In this section I look among 12 crystals of space group Cm for one whose shear modulus is 21.6 GPa, to within 0.6 GPa. Each candidate was calculated in turn with Stillinger-Weber, using LAMMPS.

The following table summarises the volume per atom of each candidate, taken from calculations carried out earlier.

| candidate | volume per atom (Å³) |
|---|---|
| Hg4TeSeS2 | 27.76 |
| Zn3Cd3TeSe3S2 | 25.04 |
| ZnHg3Te2SeS | 28.38 |
| ZnCd3Se4 | 26.38 |
| Zn4TeS3 | 22.20 |
| Cd6TeSe3S2 | 27.65 |
| ZnCd2Hg3Te6 | 32.85 |
| Zn3CdHg2S6 | 22.27 |
| Zn2CdHgS4 | 22.24 |
| Cd3Hg3SeS5 | 25.45 |
| Cd3Hg2Te3S2 | 30.01 |
| Zn3CdSeS3 | 21.83 |

My choice is guided by earlier results for crystals of space group Cm, in which those with a larger volume per atom mostly show a lower shear modulus. I began with Zn3Cd3TeSe3S2, for which the shear modulus comes out as 33.1 GPa. Since the value exceeds the target, the next candidate should have a larger volume per atom. I chose Cd3Hg2Te3S2 (30.01 Å³) and obtained 21.7 GPa. This is the crystal I was looking for, so the search ends here, after two runs.